Out of 13 crystals of space group Cmmm, the goal is one with a band gap of 0.9 eV, within 0.1 eV. Candidates are calculated one after another with r2SCAN in GPAW. The crystal structures were relaxed beforehand with PBEsol, not with the method used for these values. The mean atomic mass of each candidate, known in advance, is listed here.

```
candidate  mean atomic mass (u)
TaAlS4                       56
GeTeO4                       44
TiGeO4                       31
VW                          117
ZrGeO4                       38
TiTaSe4                      91
HfGeO4                       53
YScGaN3                      41
YScInN3                      48
ZrSnO4                       46
WSiGe                        95
HfWO4                        71
Mn2AlB2                      32
```

Earlier results for crystals of space group Cmmm show that those with a higher mean atomic mass mostly have a smaller band gap. That is a useful guide when choosing the next candidate. The first candidate is GeTeO4, and its band gap comes out at 0.7 eV. We are below the target, so I chose ZrGeO4, which has a lower mean atomic mass (38 u). The calculation gives 2.0 eV. Drawing a straight line through the last two points, the target sits near a mean atomic mass of 43 u. The closest remaining crystal is YScGaN3, at 41 u, which gives 0.9 eV. So this crystal is the one, found after three runs.